The question here is the pressure at which Ti4Mo2CN (P-3m1) attains a mean nearest-neighbour distance of 2.256 Å, within 0.001 Å, and it is answered by calculations with PET-MAD-S 1.6 in UPET 0.3.1. Runs could be performed at 0, 2, 4 and 8 GPa and at no other settings.

Starting at 0 GPa, the value obtained is 2.284 Å. Here the value was too high, and pressure usually brings the atoms closer together. The next setting chosen on that basis was 4 GPa, giving 2.270 Å. On a straight line through the two latest results, the target falls at about 8.0 GPa, and the run at 8 GPa, the nearest available setting, gives 2.256 Å. At 8 GPa, with 2.256 Å, the target of 2.256 Å is met.